Using GLLB-SC in GPAW 26.7.0, we look through 14 crystals that contain cadmium one by one for a minimum direct gap of 2.672 eV, within 0.200 eV. The crystal structures were relaxed beforehand with PBEsol.

Below, each candidate is listed with its known mean atomic mass.

| candidate | structure | mean atomic mass (u) |
|---|---|---|
| TiCd2SnO6 | R3 | 48.74 |
| Cd3HgTe4 | P3m1 | 131.03 |
| BaCdF4 | R-3m | 54.29 |
| CdF2 | fluorite | 50.14 |
| ZnCd2Te3 | Imm2 | 112.17 |
| CaCdS2O8 | Amm2 | 28.72 |
| ZnCd2SeS2 | P3m1 | 72.22 |
| Cd2SeS | R3m | 83.96 |
| Zn2CdS3 | I-4m2 | 56.56 |
| ZnCd3S4 | Cm | 66.36 |
| Zn5CdTe5Se | P3m1 | 96.36 |
| Zn2Cd2Te2SeS | P3m1 | 90.23 |
| Cd6Te3Se2S | P3m1 | 103.94 |
| BaCd2As2 | P-3m1 | 102.40 |

The choice is guided by earlier results for crystals that contain cadmium, in which candidates with a higher mean atomic mass mostly have a smaller minimum direct gap.

1. Starting with Zn2CdS3, the result is 3.052 eV.
2. The result is too high. Choosing a higher mean atomic mass, we take ZnCd3S4, whose mean atomic mass is 66.36 u, and get 2.610 eV.

This crystal is the one sought, which ends the search after two runs.